**Finding a crystal of chosen band gap among crystals of three elements**

The aim is to find, among 13 crystals of three elements, one with a band gap of 0.52 eV, to within 0.10 eV. The band gap is calculated with r2SCAN in GPAW, one candidate at a time. Structures come from an earlier relaxation with PBE.

The table gives the known mean atomic mass for every candidate.

| candidate | mean atomic mass (u) |
|---|---|
| Cr2TeO6 (P4_2/mnm) | 36.4 |
| LiAuS2 (C2/c) | 67.0 |
| Li7Ag2N3 (R-3m) | 25.5 |
| Al8Cu3Rh (C2) | 42.5 |
| Li2ICl (R-3m) | 44.1 |
| Zn2SiO4 (I4/mmm) | 31.8 |
| HfGeO4 (P-4m2) | 52.5 |
| MgZnO2 (Cmmm) | 30.4 |
| GePbC2 (P6_3mc) | 76.0 |
| LiTlAg2 (I4/mmm) | 106.8 |
| HfTa5C6 (P-3m1) | 96.3 |
| LaNi2P2 (I4/mmm) | 63.6 |
| HfTa3Si4 (Pmm2) | 104.2 |

Earlier results suggest that, within crystals of three elements, the band gap is mostly smaller where the mean atomic mass is higher. This informs the next choice. Candidate one is Zn2SiO4: 2.08 eV. The last result is too high, so a crystal with a higher mean atomic mass comes next: LiAuS2, at 67.0 u. It gives 0.51 eV. This crystal is the one sought, and the search ends.